The pressure at which NbAl4Mo (P2) has a mean nearest-neighbour distance of 2.646 Å (tolerance 0.002 Å) is determined from a series of PBE calculations with the unnamed plane-wave code. Calculations are available only at 0, 2.5, 5, 7.5 and 10 GPa.

Starting at 0 GPa, the value obtained is 2.658 Å. It is known that pressure usually brings the atoms closer together. As the value so far is too high, the search continued with 5 GPa. The result was 2.633 Å. A straight line through the last two runs reaches the target at about 2.4 GPa. The nearest available setting is 2.5 GPa, which gives 2.645 Å. The value of 2.645 Å at 2.5 GPa lies within the tolerance, and the search ends after three runs.